The task is to pick out, from 9 crystals that contain molybdenum, one with a band gap of 2.83 eV within 0.10 eV. The candidates are calculated singly with HSE06 in Quantum ESPRESSO. All geometries come from an earlier relaxation with r2SCAN.

For guidance we have the mean atomic mass of all candidates, as follows:

```
candidate	structure	mean atomic mass (u)
CaMoN2	P6_3/mmc	41
CrMoO6	Amm2	30
CaMoO4	I4_1/a	33
Mn3MoO6	R-3	36
MoN2	P-6m2	41
Al6MoO12	R-3	24
ZnMoN2	P6_3/mmc	47
MgMoN2	P6_3/mmc	37
V2MoO8	Cmm2	30
```

For crystals that contain molybdenum, past results suggest that a smaller band gap usually comes with a higher mean atomic mass. We pick candidates with that in mind.

The first candidate is MgMoN2, and it gives 1.35 eV.

Since we fell short, the next candidate is CrMoO6, whose mean atomic mass is lower at 30 u. It comes out at 2.84 eV.

This crystal meets the target of 2.83 eV, which completes the search.